Crystals of space group Pm-3m: screening by elastic constant C11

Target elastic constant C11: 161.0 GPa, within 20.0 GPa. Candidates: 11 crystals of space group Pm-3m. Calculated one by one, SevenNet-l3i5, SevenNet 0.13.0.

Mean nearest-neighbour distance of the candidates, from earlier calculations:

\begin{tabular}{lr}
\hline
candidate & mean nearest-neighbour distance (Å) \\
\hline
NbMo3N4 & 2.19 \\
AlFe3C & 2.03 \\
Nb4CN3 & 2.23 \\
CoRu3Si8 & 2.34 \\
CoNi3W8 & 2.49 \\
NdNi3C & 2.17 \\
Ti3CoSi8 & 2.38 \\
CoNi3Cu8 & 2.35 \\
Ti4C3N & 2.16 \\
Ta3AlC & 2.31 \\
Fe4N & 2.00 \\
\hline
\end{tabular}

Among crystals of space group Pm-3m, earlier results link a larger mean nearest-neighbour distance to a lower elastic constant C11 in most cases. The choice follows this.

First candidate: NdNi3C. Elastic constant C11: 228.6 GPa. The value is too high. With a larger mean nearest-neighbour distance of 2.19 Å, NbMo3N4 is next and gives 540.9 GPa. Wrong direction with NbMo3N4, despite its mean nearest-neighbour distance. Keep searching. Over target, so larger mean nearest-neighbour distance next. Candidate CoNi3W8, mean nearest-neighbour distance 2.49 Å. Result: 172.2 GPa. So this crystal meets the target of 161.0 GPa. Search finished after three runs.